For 8 crystals of space group P4/mmm that contain oxygen, the question is which one reaches an effective electron mass of 0.22 mₑ within 0.01 mₑ. One candidate after another is calculated with LDA, using VASP 6.6.1. Each candidate's band gap, from earlier calculations, appears in the table below.

```
candidate,band gap (eV)
Ba4Sn5PbO15,1.2
ZrTi2Pb3O9,1.5
SrCaHf2O6,3.6
Mg2ZrSnO6,0.9
SrCaZr2O6,3.3
Sr2TiPbO6,0.7
SrCaTi2O6,1.8
ZrTiGe2O6,1.1
```

Guided by earlier results for crystals of space group P4/mmm that contain oxygen, in which a larger band gap mostly came with a larger effective electron mass, the search picks its candidates accordingly.

Calculation begins with SrCaHf2O6, which gives 0.46 mₑ. Too high a result leads to SrCaTi2O6, a candidate with a smaller band gap (1.8 eV). The calculation gives 0.51 mₑ. The result for SrCaTi2O6 moved away from the target, against the rule of thumb, so the band gap is not all that determines the outcome. The search continues. A smaller band gap is needed after this high result, and Sr2TiPbO6, at 0.7 eV, is calculated next, giving 0.22 mₑ. With this value inside the tolerance, the search is complete after three runs.